Which thickness of a film with (100) faces brings the density of states near the Fermi level of VNi3 (I4/mmm) to 1.117 states/eV per atom, within 0.020 states/eV per atom? The answer is sought with PBE in CP2K. Before these calculations, the crystal structures had been relaxed with PBEsol. Calculations are available only at the following settings: 3.5, 5.2, 7 and 8.7 Å.

At 5.2 Å, the result is 1.421 states/eV per atom.
The result exceeds the target. A second run at 8.7 Å, needed to find the direction, yields 1.122 states/eV per atom.
With this value inside the tolerance, no further runs are needed.